Among 11 films with (11-20) faces, we seek one whose surface energy is 0.8 J/m², to within 0.1 J/m². Each candidate is calculated in turn with PET-MAD-S 1.6, using UPET.

The mean nearest-neighbour distance of each candidate is known from earlier calculations and is listed in the following table.

```
candidate          crystal structure    film  mean nearest-neighbour distance (Å)
Mg3ZnSe4(11-20)                 R-3m   3.8 Å                                 2.46
Ga2SbAs(11-20)                   R3m  10.4 Å                                 2.49
Ag2F(11-20)                CdI2 type   5.9 Å                                 2.42
MgZnO2(11-20)                   P3m1   6.6 Å                                 1.90
Zn2CdTe2Se(11-20)               P3m1   6.4 Å                                 2.54
NbN(11-20)                   WC type   8.8 Å                                 2.16
Ti2C(11-20)                     R-3m   4.6 Å                                 2.04
VWCN(11-20)                      R3m   9.1 Å                                 1.99
Ti3WC4(11-20)                   R-3m   4.6 Å                                 2.09
PdBi(11-20)                NiAs type   8.6 Å                                 2.77
ZnGeO3(11-20)                    R-3   5.0 Å                                 1.85
```

For films with (11-20) faces, earlier results indicate that the surface energy is mostly lower where the mean nearest-neighbour distance is larger. The choice of candidate is guided accordingly.

For VWCN(11-20), the first candidate, the surface energy is found to be 2.4 J/m².

This is too high, so a crystal with a larger mean nearest-neighbour distance is taken next: Ag2F(11-20), with a mean nearest-neighbour distance of 2.42 Å. It gives 0.8 J/m².

The result matches the target of 0.8 J/m² within the tolerance, so this is the crystal we were looking for.